At which biaxial strain in the (001) plane does the basal-plane Drude plasma energy of WSi2 (I4/mmm) reach 2.70 eV, within 0.01 eV? Calculations with PBEsol in GPAW 26.7.0 answer this. The calculations can be done at -2.25, -1.5, -0.75 and 0 % only.

First, a run at 0 %. It gives 2.63 eV. The search started from an extreme setting. That run gave a value that was too low. All remaining settings therefore lie on one side. The next choice was −0.75 %, which gave 2.70 eV. This is within the tolerance, and the search ends.